Our task is to find, among 11 crystals that contain aluminium, a crystal with a maximum atomic spin moment of 1.1 μB, within 0.1 μB. Each candidate gets its own RPBE calculation in GPAW. The geometry comes from another method: we relax each crystal structure with PBEsol before computing anything else.

The table below collects the density of states near the Fermi level of each candidate, as earlier calculations give it.

```
candidate	DOS within 0.2 eV of the Fermi level (states/eV per atom)
La2AlRuO6 (Fm-3m)	0.41
Al5Ni2AgRu (Pmm2)	0.64
Al5Ni2IrRu (Pmm2)	0.70
AlCo3 (Cu3Au type)	1.49
AlFePtRh (Pmmm)	0.72
Al2CoPt (P4/mmm)	0.31
Al4Mo (Immm)	0.45
La2AlFeO6 (Fm-3m)	0.46
AlCoCu2 (P4mm)	0.50
Al5CoNi2Ru (Pmm2)	0.71
TiAlInP3 (P3m1)	0.42
```

Here the density of states near the Fermi level helps us. For crystals that contain aluminium, earlier results show that a higher density of states near the Fermi level mostly means a larger maximum atomic spin moment, so we pick candidates accordingly. We try TiAlInP3 first and find 0.6 μB. That is too low, so we pick a crystal with a higher density of states near the Fermi level: Al5Ni2AgRu, at 0.64 states/eV per atom, which gives 0.5 μB. The rule of thumb fails for Al5Ni2AgRu, whose result moves away from the target. We note that density of states near the Fermi level isn't all that counts and keep going. Since we're below the target, we try AlFePtRh, with its higher density of states near the Fermi level of 0.72 states/eV per atom. It gives 3.0 μB. If we draw a straight line through the last two points, the target sits near a density of states near the Fermi level of 0.66 states/eV per atom. The closest remaining candidate is Al5Ni2IrRu, at 0.70 states/eV per atom, and it gives 0.9 μB. That lands too low. We choose Al5CoNi2Ru, which has a higher density of states near the Fermi level of 0.71 states/eV per atom, and get 1.1 μB. Here we find it: this is the crystal we are after.